It is asked at which strain along [001] under uniaxial stress the volume per atom of ScIn2N3 (Cmc2_1) reaches 15.640 Å³, within 0.007 Å³. The question is answered by calculations with MACE-MPA-0 in MACE. The settings open to calculation are restricted to -1, -0.5, 0, +0.5 and +1 %.

A value of 15.627 Å³ results from the first run, at 0 %. The value obtained so far is too low. Since stretching a crystal usually gives it more volume, the next run is made at +1 %, which gives 15.694 Å³. The target lies between the results at 0 % and +1 %, so the next run is made at +0.5 %, between the two. It gives 15.660 Å³. The search ends without a setting that satisfies the tolerance. The target of 15.640 Å³ is enclosed by the results for 0 % and +0.5 %, two neighbouring settings, and the smaller deviation is found at 0 %, where the value is 15.627 Å³. Linear interpolation places the target at about +0.20 %.